For CdPbTeS (P4/mmm), we look for the pressure that gives a volume per atom of 28.0 Å³ within 0.1 Å³. The volume per atom is calculated with PBE, using Quantum ESPRESSO 7.5. Only the following settings can be used in a run: 0, 0.5, 1 and 2 GPa.

Starting at 2 GPa, the calculation gives 27.5 Å³. The next run uses 0.5 GPa and gives 28.3 Å³. This choice follows from two facts: the value so far is too low, and pressure lowers the volume per atom. A straight line through the last two runs reaches the target at about 1.06 GPa. The nearest available setting is 1 GPa, and it gives 28.0 Å³. This result is within the tolerance, and the search ends after three runs.